# Exercise: setting the product of resistivity and mean free path of Al3Ni2 (P-3m1) by changing the strain along [0001] under uniaxial stress

At which strain along [0001] under uniaxial stress does the product of resistivity and mean free path of Al3Ni2 (P-3m1) reach 13.76 ×10⁻¹⁶ Ω m², within 0.02 ×10⁻¹⁶ Ω m²? We answer this with PBEsol calculations in the unnamed code. The available runs cover 0, +1, +2 and +3 %, and no other settings.

Starting at +2 %, we obtain 13.63 ×10⁻¹⁶ Ω m². We are below the target. To find out which direction helps, we run at +1 % as well, which gives 13.37 ×10⁻¹⁶ Ω m².

The direction was wrong. A run on the other side, at +3 %, gives 13.77 ×10⁻¹⁶ Ω m². That meets the target of 13.76 ×10⁻¹⁶ Ω m² within the tolerance, and the search ends.